A search among crystals of space group R-3m for a prescribed Debye temperature

Which of 10 crystals of space group R-3m has a Debye temperature of 236.1 K, within 10.0 K? The candidates are calculated one by one with SevenNet-0 in SevenNet 0.13.0.

For all candidates, the mean atomic mass is available beforehand. The values are as follows.

| candidate | mean atomic mass (u) |
|---|---|
| MgPbSe2 | 97 |
| Zn2AlIn3O8 | 45 |
| KBiTe2 | 126 |
| RbKSn2O3 | 59 |
| LiCoIrSi | 72 |
| Pb2TeSe | 155 |
| In2Pd3Ge | 104 |
| BaSrHfSnO6 | 62 |
| TaCo2Ni | 89 |
| Ni4N | 50 |

Within crystals of space group R-3m, earlier results show a lower Debye temperature mostly accompanying a higher mean atomic mass, which guides the selection.

The first crystal calculated is TaCo2Ni, with the result 304.8 K. This is too high, so a crystal with a higher mean atomic mass is taken next: In2Pd3Ge, whose mean atomic mass is 104 u. It gives 163.1 K. A straight line through the last two results puts the target at a mean atomic mass of about 96 u. Of the remaining candidates, MgPbSe2 comes nearest (97 u), and it gives 232.3 K. The search is complete, since this crystal meets the target, 236.1 K.